The task is to find the biaxial strain in the (111) plane at which Mg3NF3 (Pm-3m) has a band gap of 3.3 eV. A result within 0.1 eV counts. We use PBEsol in VASP. The answer must come from the settings we can actually run. Those are -1.2, 0, +1.2 and +2.4 %, and only those.

The first run is at 0 %. It gives 3.7 eV. The value is above the target. With a single point we cannot yet see the direction. We try +1.2 %. The result is 3.5 eV. Fit a straight line to the last two points. The target falls at roughly +2.4 %. So we run at +2.4 %, the nearest setting. We get 3.3 eV. This is close enough to the target of 3.3 eV. We stop here.

Here is the full list of runs. The order is the order of calculation.

| strain (%) | band gap (eV) |
|---|---|
| 0 | 3.7 |
| 1.2 | 3.5 |
| 2.4 | 3.3 |